Here the goal is a minimum direct gap of 3.06 eV, to within 0.20 eV, among 10 crystals of three elements. I did the calculations one by one with revPBE in ABINIT 10.8.3. I took the crystal structures from an earlier relaxation with PBE and did not relax them again. For each candidate I already had the mean atomic mass, shown in this table.

| candidate | mean atomic mass (u) |
|---|---|
| AlGa2P3 (P3m1) | 43 |
| In3B5N8 (C2) | 32 |
| Cd2SeS (R3m) | 84 |
| InBN2 (R3m) | 38 |
| HfGeO4 (P-4m2) | 53 |
| MgCO3 (R-3c) | 17 |
| AlPO4 (I-4) | 20 |
| SrSb2O6 (P-31m) | 47 |
| Si4SnC5 (R3m) | 29 |
| BaPt2S3 (P4_12_12) | 104 |

I chose the next candidate using a trend from earlier results: for crystals of three elements, a higher mean atomic mass mostly means a smaller minimum direct gap. For Cd2SeS, my first candidate, the minimum direct gap is 0.69 eV. That is too low. The next candidate has a lower mean atomic mass. It is SrSb2O6, at 47 u, and it gives 3.18 eV. SrSb2O6 comes out at 3.18 eV, on target. In total I needed two runs.